# Selecting a crystal from crystals of space group R-3m by its minimum direct gap

The task is to identify, among 10 crystals of space group R-3m, a crystal whose minimum direct gap equals 0.5 eV within 0.1 eV. Calculations are performed with r2SCAN+rVV10 in VASP for one candidate at a time. The table below gives the known mean atomic mass of all candidates.

| candidate | mean atomic mass (u) |
|---|---|
| InAuO2 | 85.95 |
| NaAsSe2 | 63.96 |
| LiYSe2 | 63.45 |
| LiYTe2 | 87.76 |
| LiYS2 | 39.99 |
| Pb4P2Te2S5 | 100.48 |
| Tl2O | 141.59 |
| Sb2S3 | 67.94 |
| CdCl2 | 61.10 |
| GaInN2 | 53.14 |

Among crystals of space group R-3m, a higher mean atomic mass has in earlier results mostly gone together with a smaller minimum direct gap. The search uses this to decide which candidate to try.

For GaInN2, with which the search opens, the result is 1.2 eV.

Since the result lies above the target, we turn to a crystal with a higher mean atomic mass, namely Sb2S3 at 67.94 u. It gives 0.5 eV.

That agrees with the target of 0.5 eV closely enough, so this is the crystal in question, and the search stops.